A search over biaxial strain in the (110) plane for a chosen phonon-limited hole mobility at 300 K of Ge (diamond)

Calculations with PBEsol in Quantum ESPRESSO 7.5 were used to determine at which biaxial strain in the (110) plane the phonon-limited hole mobility at 300 K of Ge (diamond) came to 4888.12 cm²/(V s), within 400.00 cm²/(V s). Mobilities combine HSE06 bands (VASP) with GGA electron–phonon couplings (Quantum ESPRESSO). The calculations were restricted to the settings -3, -2, -1 and 0 %, and no other values were accessible.

Starting at 0 %, the first result was 1827.13 cm²/(V s). At the outermost setting the value was too low. This left the settings on one side only, and of these -2 % was taken next. It gave 9008.54 cm²/(V s). Drawing a straight line through the last two results placed the target near -0.9 %. The closest setting available was -1 %, and it gave 5145.13 cm²/(V s). This was within the tolerance, and the search ended there.

Each run described above appears in the table below, ordered by when it was made.

| strain (%) | hole mobility at 300 K (cm²/(V s)) |
|---|---|
| 0 | 1827.13 |
| -2 | 9008.54 |
| -1 | 5145.13 |